The question here is at which biaxial strain in the (110) plane the phonon-limited electron mobility at 300 K of MgO (rock salt) reaches 268 cm²/(V s), within 4 cm²/(V s). Calculations with r2SCAN in VASP are used to answer it. For the mobility, the bands were fitted to HSE06 in VASP, and the electron–phonon couplings come from a GGA in Quantum ESPRESSO. Within this work, runs are possible at 0, +1.2, +2.4 and +3.6 % and at no other settings.

The first run, at 0 %, gives 317 cm²/(V s). A value that is too high at an end of the range leaves just one direction to go. So the search moves to +1.2 %. This run gives 297 cm²/(V s). A straight line through the last two runs reaches the target at about +2.9 %. The nearest available setting is +2.4 %, and it gives 267 cm²/(V s). The tolerance is satisfied at this point, which concludes the search.